At which biaxial strain in the (010) plane does the density of Nb2WMoSe8 (Imm2) hit 7.789 g/cm³, within 0.030 g/cm³? We find out by running PBE+D3(BJ) calculations in VASP. We can run the calculations at -4.5, -3, -1.5 and 0 % and at no other settings.

Our first run is at -4.5 %. It comes out at 7.991 g/cm³. So far the result is too high. We know that stretching a crystal usually lowers its density, so that points to -1.5 % as the next setting. It gives 7.611 g/cm³. A straight line through the last two runs reaches the target at about -2.9 %. The nearest available setting is -3 %, which gives 7.800 g/cm³. Close enough to the target of 7.789 g/cm³, so we are done after three runs.